**Finding a crystal with a set Debye temperature among crystals that contain magnesium**

One of 10 crystals that contain magnesium is wanted whose Debye temperature is 551 K within 20 K. The Debye temperature comes from PET-OMAD-S runs in UPET 0.3.1, one crystal per run.

The candidates and their known mean atomic mass:

| candidate | structure | mean atomic mass (u) |
|---|---|---|
| MgZnAu2Pt8 | Cm | 170.36 |
| Mg3ScB8 | P6/mmm | 17.03 |
| MgZn2Te3 | I-4m2 | 89.64 |
| MgGeN2 | P3m1 | 31.24 |
| MgW2 | cubic Laves | 130.66 |
| CaMg2SbAs | P-3m1 | 57.07 |
| Mg2AlAuTe4 | I-42m | 97.87 |
| MgHg | CsCl type | 112.45 |
| MgPb2S3 | Pmn2_1 | 89.15 |
| MgSiAs2 | Pna2_1 | 50.56 |

Guide for the choice: in earlier results for crystals that contain magnesium, the Debye temperature was mostly lower where the mean atomic mass was higher.

The first candidate is Mg3ScB8, with a Debye temperature of 1052 K. Above the target. Next is Mg2AlAuTe4, whose mean atomic mass is higher at 97.87 u, with a result of 173 K. Linear estimate: mean atomic mass ≈ 63.11 u. Closest remaining candidate: CaMg2SbAs, at 57.07 u. Result: 320 K. Since that is too low, MgGeN2, with a lower mean atomic mass of 31.24 u, is next. Result: 563 K. It meets the target 551 K, and the search ends with this crystal.